Among 9 crystals that contain lutetium, one with a minimum direct gap within 0.1 eV of 3.0 eV is sought. Calculations with revPBE in SIESTA are run for one candidate at a time. The geometries come from an earlier relaxation with PBE.

Known values of mean atomic mass for all candidates are listed here.

```
candidate           mean atomic mass (u)
La2LuAlO6 (P3m1)                    57.6
LaLuAl2O6 (P-3m1)                   46.4
LuYTa2O8 (C2)                       62.8
LuF3 (P-3m1)                        58.0
LuScO3 (R-3c)                       53.6
La2LuScO6 (P3m1)                    59.4
LuAl2BiO6 (P4/mmm)                  53.4
LaLuO3 (P3m1)                       72.4
LuYV2O8 (I-4m2)                     41.1
```

Guided by earlier results for crystals that contain lutetium, the search assumes that a higher mean atomic mass mostly means a larger minimum direct gap.

1. Starting with La2LuScO6, the calculation gives 3.7 eV.
2. That is too high, so a crystal with a lower mean atomic mass comes next: LuAl2BiO6, with 53.4 u. It gives 3.0 eV.

That makes it the crystal sought, and the search stops after two runs.